At which strain along [111] under uniaxial stress does the transverse strain of TaC (rock salt) reach 0.43 %, within 0.04 %? This is answered by calculations with PBEsol in GPAW 26.7.0. For this question, the available settings are -1.5, -0.75, +0.75 and +1.5 % only.

At +0.75 %, the starting point, the result is -0.22 %.

The value so far is too low. Since a crystal that is stretched in one direction usually shrinks across it, the next setting is -1.5 %, which gives 0.44 %.

This is within the tolerance, so the search ends.

By interpolation, 0.43 % itself corresponds to about -1.466 %.